A crystal with a minimum direct gap of 2.67 eV, to within 0.10 eV, is to be found among 13 crystals of four elements. Each candidate is calculated in turn with G0W0@PBE in VASP. Relaxation of the crystal structures had been carried out with PBEsol in advance. The mean atomic mass of each candidate is already known and is listed below.

```
candidate,mean atomic mass (u)
MgZnFeH6 (F-43m),16.84
CaMg2BiAs (P3m1),74.52
MgHgTeSe (R3m),107.87
CaLi2SiO4 (I-42m),18.25
ScGa2InN4 (P3m1),44.41
Sc2GaInO6 (R3),37.04
Rb2LiBiCl6 (P4/mmm),59.96
Sc2GaInO6 (P-3m1),37.04
Ba2TiPbO6 (P4mm),62.57
MgScSe2I (P2/m),70.82
YScGaN3 (P3m1),40.93
ScAlB2N4 (P3m1),18.70
SrZnPF (P4/nmm),50.74
```

For crystals of four elements, earlier results indicate that the minimum direct gap mostly falls as the mean atomic mass rises. Candidates were therefore chosen on this basis. The calculation for the first candidate, MgScSe2I, yields 2.49 eV. A crystal with a lower mean atomic mass is required, as the last value is too low. Ba2TiPbO6, whose mean atomic mass is 62.57 u, yields 2.33 eV. Against expectation, Ba2TiPbO6 gives a value further from the target. The mean atomic mass thus does not account for everything, and further candidates are calculated. Since the value is too low, a candidate with a lower mean atomic mass is chosen. Rb2LiBiCl6 (59.96 u) gives 2.71 eV. The target 2.67 eV is thereby met, so this crystal was taken as the one looked for.